ZnAl2P2I2 (R3m): finding the pressure that gives the wanted density

Target: a density of 3.99 g/cm³ for ZnAl2P2I2 (R3m), within 0.02 g/cm³. To get there, the pressure is changed and each run is calculated in the unnamed code with rVV10. Calculations are limited to 0, 1, 2, 3 and 4 GPa.

Run 1, at 0 GPa, yields 3.75 g/cm³. So far the value is too low. Known from physics: pressure raises the density. Next run uses 2 GPa and gives 3.99 g/cm³. That is within the tolerance of the target, so the search stops here.